# A screen of films that contain zinc for a chosen work function

We search 13 films that contain zinc for one with a work function of 4.91 eV, within 0.06 eV, computing candidates one by one with PBEsol in the unnamed code. Below, each candidate is listed with its mean nearest-neighbour distance from earlier calculations.

```
candidate,crystal structure,film,mean nearest-neighbour distance (Å)
EuZn2P2(11-20),P-3m1,6.0 Å,2.47
ZnCuAgPt(110),–,"9 Å, Ag at the surface",2.59
MgZn2N2(11-20),P-3m1,5.0 Å,2.04
CaZnNiP2(100),I-4m2,5.8 Å,2.41
Mn2ZnO6(10-11),P-31m,11.9 Å,1.79
ZnAlIr4B4(110),C2/m,5.7 Å,2.13
Zn2Sn2SeO5(001),–,"12 Å, Se at the surface",2.03
Zn2NiPt(110),Pmmm,6.4 Å,2.50
Li3ZnGa2(010),–,"9 Å, Zn at the surface",2.62
SrZnGaPt(11-20),R3m,6.5 Å,2.63
Hf2ZnIn4(100),–,"10 Å, Zn at the surface",2.88
Li2Zn5Ga5Cu3Ir5(100),–,"10 Å, Li at the surface",2.57
BaZn2P2(100),I4/mmm,5.9 Å,2.53
```

Guiding the search is a trend seen earlier in films that contain zinc, whose members with a larger mean nearest-neighbour distance mostly show a smaller work function. We start with Mn2ZnO6(10-11), which gives 6.41 eV. Too high. Moving to a larger mean nearest-neighbour distance, we try CaZnNiP2(100) (2.41 Å) and get 4.17 eV. The linear estimate from the last two results is a mean nearest-neighbour distance of about 2.21 Å. ZnAlIr4B4(110), with 2.13 Å, is nearest among those left and gives 4.76 eV. A linear estimate based on the last two results gives a mean nearest-neighbour distance of about 2.06 Å. Of the remaining crystals, MgZn2N2(11-20) is closest at 2.04 Å, and its result is 4.91 eV. That matches the target of 4.91 eV, and the search among crystals stops here.